Which strain along [0001] under uniaxial stress gives AlAgO2 (P6_3/mmc) a birefringence of -0.07, within 0.01? Runs with r2SCAN in the unnamed code settle it. Runs can be done only at 0, +1, +2 and +3 %.

The run at 0 % comes first and returns -0.10. The first run used an end setting of the range and its result was too low, so only settings on one side remain. The next is +2 %, which gives -0.03.

A straight line through the last two results points to roughly +0.9 %. We take +1 %, the nearest setting available, and get -0.07. That meets the target -0.07 within the tolerance. Search complete after three runs.